### Determination of the biaxial strain in the (010) plane at which GaAl3N4 (Pm) attains a specified minimum direct gap

At which biaxial strain in the (010) plane does the minimum direct gap of GaAl3N4 (Pm) come to 3.32 eV, to within 0.02 eV? This is answered here by LDA calculations using SIESTA. The geometries used here had been relaxed with PBEsol. The available settings are restricted to -2, -1, 0, +1 and +2 %.

The search is begun at 0 %, where 3.70 eV is found. As the result is too high and a single run does not indicate the direction, a second calculation is performed at +1 %, yielding 3.53 eV. The last two runs, joined by a straight line, put the target at roughly +2.2 %. The run is made at +2 %, the nearest available setting, and gives 3.32 eV. The target of 3.32 eV is thus reached within the tolerance, and the search ends here.

The calculations referred to above are collected in the table that follows, listed in sequence.

```
strain (%)  minimum direct gap (eV)
0                              3.70
1                              3.53
2                              3.32
```